The question is which of 10 crystals that contain lead has a band gap of 0.555 eV, within 0.100 eV. We calculate the band gap with HSEsol in VASP, one candidate at a time. The crystal structures were relaxed beforehand with PBE, a different method from the one used for these values. The candidates and their known mean atomic mass are listed in the table.

| candidate | mean atomic mass (u) |
|---|---|
| ZrFe2PbO6 (R3) | 51 |
| Sr2TiPbO6 (Amm2) | 53 |
| BaTi2PbO6 (I4mm) | 54 |
| BaSn3Pb2O9 (P4/mmm) | 70 |
| Ag2SnPbI6 (P4/m) | 130 |
| PbZrO3 (Amm2) | 69 |
| ScTaPb2S6 (Fm-3m) | 83 |
| GePb3TeSe3 (Cm) | 132 |
| SnPb3O (Pm-3m) | 151 |
| Sr3PbO (Pm-3m) | 97 |

For crystals that contain lead, previous results suggest that the mean atomic mass and the band gap tend to move in opposite directions: a higher mean atomic mass mostly means a smaller band gap. The search makes use of this.

A first run for BaTi2PbO6 yields 3.598 eV. The target lies lower, so we went to a crystal with a higher mean atomic mass: GePb3TeSe3, at 132 u, which gives 0.539 eV. That matches the target of 0.555 eV within the tolerance, and the search ends after two runs.